Target: a volume per atom of 36.039 Å³ for Sn (diamond), within 0.030 Å³. Setting varied: biaxial strain in the (001) plane. Method: MACE-MPA-0 in MACE. Values are available at -1, -0.5, 0, +0.5 and +1 %. Other settings have no entries.

At 0 %, the first run gives 35.798 Å³.
So far the result is too low. We know that stretching a crystal usually gives it more volume. This points to +1 %, which gives 36.055 Å³.
The result is within the tolerance, so no further run is needed.